## Worked example: which of the crystals of three elements has the wanted density of states near the Fermi level

Problem: which of 10 crystals of three elements has a density of states near the Fermi level of 0.33 states/eV per atom, within 0.03 states/eV per atom? We calculate the density of states near the Fermi level one candidate at a time, with r2SCAN in Quantum ESPRESSO 7.5. All crystal structures had been optimized with PBEsol before the calculations. Each candidate's mean atomic mass is given below. These values are known before the search begins.

<table>
<tr><th>candidate</th><th>mean atomic mass (u)</th></tr>
<tr><td>Hf2VRh (P4/mmm)</td><td>127.71</td></tr>
<tr><td>MnCoB2 (Pmn2_1)</td><td>33.87</td></tr>
<tr><td>Co2NiAg (P4/mmm)</td><td>71.11</td></tr>
<tr><td>TiVN2 (P-3m1)</td><td>31.71</td></tr>
<tr><td>NbCrN2 (Pmm2)</td><td>43.23</td></tr>
<tr><td>FeNi3B2 (Fmm2)</td><td>42.26</td></tr>
<tr><td>CoW6Mo (P-6m2)</td><td>157.24</td></tr>
<tr><td>MnCo2Si (Heusler)</td><td>50.22</td></tr>
<tr><td>Zr2TaC (P6_3/mmc)</td><td>93.85</td></tr>
<tr><td>MnCoB4 (Pmm2)</td><td>26.19</td></tr>
</table>

Earlier results give us a guide for crystals of three elements. The mean atomic mass and the density of states near the Fermi level mostly rise together in them. So a higher mean atomic mass points to a higher density of states near the Fermi level. The first candidate is Zr2TaC. Its density of states near the Fermi level comes out as 0.85 states/eV per atom. This is too high. So we choose a crystal with a lower mean atomic mass: TiVN2, with 31.71 u. It gives 0.34 states/eV per atom. This is within the tolerance. So this crystal is the one we were looking for.